Here we ask which of 9 crystals that contain molybdenum comes within 0.010 eV of a band gap of 1.288 eV. Calculations with HSE06@PBE in GPAW 26.7.0 are run for one candidate after another. All calculations start from crystal structures relaxed with r2SCAN+D3(BJ).

For every candidate, the mean atomic mass is known in advance and listed below.

| candidate | structure | mean atomic mass (u) |
|---|---|---|
| CdMoTeO6 | P-42_1m | 48 |
| MoSeS | P6_3mc | 69 |
| Mo4Se3S5 | Cm | 65 |
| Mo4Se7S | P3m1 | 81 |
| MoSeS | Pnma | 69 |
| Mo2TeSe2S | Pm | 85 |
| Mo4Se7S | Cm | 81 |
| W3MoTe2SeS5 | Pm | 95 |
| WMo3S12 | P4 | 54 |

For crystals that contain molybdenum, earlier results point to an opposite trend: a higher mean atomic mass mostly means a smaller band gap. That trend guides our choice.

1. We begin with Mo2TeSe2S, which gives 1.086 eV.
2. Too low. The next candidate should have a lower mean atomic mass, so we pick Mo4Se7S (P3m1), with 81 u, and get 1.115 eV.
3. A linear estimate from the last two results suggests a mean atomic mass of roughly 57 u. WMo3S12, with 54 u, is the nearest candidate left, and its result is 1.469 eV.
4. The value lies above the target, so we turn to Mo4Se3S5, whose mean atomic mass of 65 u is higher. It comes out at 1.288 eV.

So this crystal is the one we were searching for, and we can stop here.